The task is to identify which of 10 films that contain sulfur reaches an ionisation energy of 6.14 eV within 0.09 eV. Calculations with PBEsol in the unnamed code treat one candidate at a time.

The following table reports the band gap of each candidate from earlier calculations.

| candidate | crystal structure | film | band gap (eV) |
|---|---|---|---|
| KNa2SbS4(001) | I-42m | 7.8 Å | 2.4 |
| Zn5Te2S3(100) | C2 | 17.8 Å | 1.2 |
| Be4CdSe2S3(11-20) | R3m | 5.4 Å | 2.3 |
| Zn2Cd3Te3S2(11-20) | R3m | 4.3 Å | 2.2 |
| Cd6TeS5(100) | C2 | 12.6 Å | 1.3 |
| CsAg3S2(100) | C2/m | 14.6 Å | 0.5 |
| SrS3(010) | Aea2 | 12.1 Å | 1.2 |
| SiS2(110) | I-42d | 13.6 Å | 2.4 |
| CaFeSO(11-20) | P6_3mc | 7.5 Å | 0.2 |
| Bi2Sb2Te5S(010) | Cm | 4.3 Å | 1.3 |

The choice of candidates is guided by earlier results for films that contain sulfur, in which a larger band gap mostly coincides with a higher ionisation energy. The first candidate is CaFeSO(11-20), with an ionisation energy of 3.71 eV. Because the result is too low, Zn2Cd3Te3S2(11-20) is calculated next. Its band gap of 2.2 eV is larger, and it yields 5.62 eV. To raise the value, the next candidate is KNa2SbS4(001), with a larger band gap of 2.4 eV. Its result is 6.22 eV. The crystal therefore meets the requirement, and no further candidate is examined.